Which of 8 films that contain oxygen has an electron affinity of 4.72 eV, within 0.05 eV? Calculations in GPAW 26.7.0 with RPBE+D3 answer this, one candidate after another. The structures used here were not relaxed with the same method. Their relaxation had been done with PBE. The band gap of every candidate is known from earlier calculations. It is shown below.

| candidate | crystal structure | film | band gap (eV) |
|---|---|---|---|
| Ga3InO6(100) | – | 12 Å, In at the surface | 2.10 |
| ZnBeO2(110) | I-42d | 9.1 Å | 2.69 |
| Zn3CdO4(11-20) | P3m1 | 8.4 Å | 1.03 |
| Ga2O3(100) | – | 12 Å, Ga at the surface | 2.08 |
| CdO(110) | zinc blende | 7.3 Å | 0.72 |
| MgZnO2(10-10) | R-3m | 5.3 Å | 1.16 |
| SiO2(0001) | P3_221 | 5.5 Å | 3.56 |
| AlGa3O6(100) | – | 12 Å, Al at the surface | 2.45 |

Earlier results for films that contain oxygen help here. In them, band gap and electron affinity mostly move in opposite directions. The choice of candidate follows from this. The search begins with CdO(110), which gives 4.85 eV. The value lies above the target. So the next candidate should have a larger band gap. We take Zn3CdO4(11-20), whose band gap is 1.03 eV. The result is 4.70 eV. Zn3CdO4(11-20) gives 4.70 eV, which is close enough to 4.72 eV. The search took two runs.